The question is which of 15 crystals that contain oxygen has a mean nearest-neighbour distance of 2.26 Å, within 0.02 Å. The mean nearest-neighbour distance is calculated with PBE in VASP, one candidate at a time.

Each candidate's mean atomic mass is already available and listed here.

```json
[
  {"candidate": "CoCuGe2O6 (R3)", "mean atomic mass (u)": 36.37},
  {"candidate": "GdAlGa2O6 (Cm)", "mean atomic mass (u)": 41.97},
  {"candidate": "NaCuO2 (C2/m)", "mean atomic mass (u)": 29.63},
  {"candidate": "Si3GeO8 (Imm2)", "mean atomic mass (u)": 23.74},
  {"candidate": "HgO (wurtzite)", "mean atomic mass (u)": 108.29},
  {"candidate": "Ba3HfSn2O9 (P-3m1)", "mean atomic mass (u)": 64.79},
  {"candidate": "SrTi2SnO6 (Amm2)", "mean atomic mass (u)": 39.81},
  {"candidate": "CaCuSeO (Cmcm)", "mean atomic mass (u)": 49.65},
  {"candidate": "Mn2BiSbO6 (R3)", "mean atomic mass (u)": 53.66},
  {"candidate": "Ba2HfCrO6 (P4/mmm)", "mean atomic mass (u)": 60.11},
  {"candidate": "NaLiTa2O6 (Amm2)", "mean atomic mass (u)": 48.78},
  {"candidate": "LaYGa2O6 (P-3m1)", "mean atomic mass (u)": 46.33},
  {"candidate": "TaNbO5 (Cmmm)", "mean atomic mass (u)": 50.55},
  {"candidate": "SiP2O7 (P6_3/m)", "mean atomic mass (u)": 20.20},
  {"candidate": "HfGeO4 (P2_1/c)", "mean atomic mass (u)": 52.52}
]
```

Among crystals that contain oxygen, a higher mean atomic mass mostly goes with a larger mean nearest-neighbour distance, at least in earlier results. That is a useful guide here. I began with CoCuGe2O6 and got a mean nearest-neighbour distance of 1.92 Å. Since the result is below the target, I picked Ba3HfSn2O9, with a higher mean atomic mass of 64.79 u, and got 2.26 Å. It falls within the tolerance, so the crystal has been found.